## The biaxial strain in the (001) plane at which Ga4Sb2AsP (Cm) reaches a target in-plane stress

At which biaxial strain in the (001) plane does the in-plane stress of Ga4Sb2AsP (Cm) come to 0.988 GPa, within 0.200 GPa? We determine this with PBEsol in VASP 6.6.1. Calculations are possible at -1.6, -0.8, +0.8 and +1.6 % and at no intermediate or further settings.

A first calculation at -0.8 % gives -0.965 GPa. The value so far is too low. Since more stretching needs more tensile stress, the next run moves to +1.6 %, which gives 1.790 GPa. A linear estimate from the last two runs places the target near +0.90 %. We run at +0.8 %, the closest setting available, and obtain 0.921 GPa. The value falls within the tolerance, and the search concludes here.